At which strain along [111] under uniaxial stress does the minimum direct gap of Si3SnC4 (P-43m) reach 1.682 eV, within 0.009 eV? This is answered here by calculations with LDA in VASP 6.6.1. The runs were limited to -3.6, -2.4, -1.2 and 0 %, and any answer has to be chosen from among these settings.

We begin at 0 %, where the calculation gives 1.808 eV.

The search began at one boundary of the settings, where the value proved too high. Moving to the only side left, it tries -2.4 % and finds 1.686 eV. This is within the tolerance, so the search ends here.